Using PBE in the unnamed plane-wave code, we look for the thickness of a film with (11-20) faces that brings the mean nearest-neighbour distance of GaBP2 (P3m1) to 2.0404 Å, within 0.0010 Å. Calculations are available at 3.5, 5.3, 7.1 and 8.8 Å and at no other settings.

As a starting point, we take 3.5 Å. The result is 1.9835 Å. The first run used a setting at one end of the range, and its value came out too low. Only settings on one side remain, so the next run uses 7.1 Å. It gives 2.0409 Å. Since this is close enough to 2.0404 Å, the search is complete.